## Search for the biaxial strain in the (001) plane at which Al5NiAg2 (Pmm2) reaches a set strain normal to the plane

Using VASP 6.6.1 with PBEsol, I determine at which biaxial strain in the (001) plane the strain normal to the plane of Al5NiAg2 (Pmm2) is 1.9 %, to within 0.3 %. My calculations are restricted to the settings -2.4, -1.2, +1.2 and +2.4 %, so I cannot evaluate any value in between.

At +1.2 %, the first calculation yields −1.1 %. So far the value is too low. It is known that a crystal that is stretched in a plane usually gets thinner across it. I therefore choose −2.4 % as the next setting and obtain 4.0 %. The linear estimate from the last two runs is about −0.9 %. The closest setting is −1.2 %. It gives 1.7 %. This is close enough to 1.9 %, so no further run is needed.

Below, the runs described in this protocol are given in the order in which I made them.

| strain (%) | normal strain (%) |
|---|---|
| 1.2 | −1.1 |
| −2.4 | 4.0 |
| −1.2 | 1.7 |